The question was which of 13 sheets that contain antimony has an in-plane Young's modulus of 73.1 N/m, within 1.0 N/m. I calculated the in-plane Young's modulus one candidate at a time with PBE in the unnamed code.

For each candidate, the mean nearest-neighbour distance is known from previous calculations:

```
candidate   mean nearest-neighbour distance (Å)
In2Sb2Te5S                                2.839
Sb2Te3                                    3.053
InGeSbTe4                                 2.954
Sb4Te3Se2S                                2.902
BiSbTe2Se                                 2.994
GeBiSbTe4                                 3.010
SnSb2Te4                                  3.087
InSbTe2Se                                 2.882
ScGeSbTe4                                 2.908
SnBiSbSe4                                 2.914
Bi2Sb2Te5S                                2.951
YGeSbTe4                                  2.974
FeSbSe4                                   2.502
```

Among sheets that contain antimony, a larger mean nearest-neighbour distance has mostly gone with a higher in-plane Young's modulus in earlier results. That steered which candidate I picked next.

FeSbSe4 came first and gave 32.9 N/m. With the result too low, Bi2Sb2Te5S came next because of its larger mean nearest-neighbour distance (2.951 Å). It gave 51.6 N/m. Too low, so I picked SnSb2Te4, whose mean nearest-neighbour distance of 3.087 Å is larger. Its result was 73.5 N/m. That matches the target of 73.1 N/m, so the search among the crystals ended here after three runs.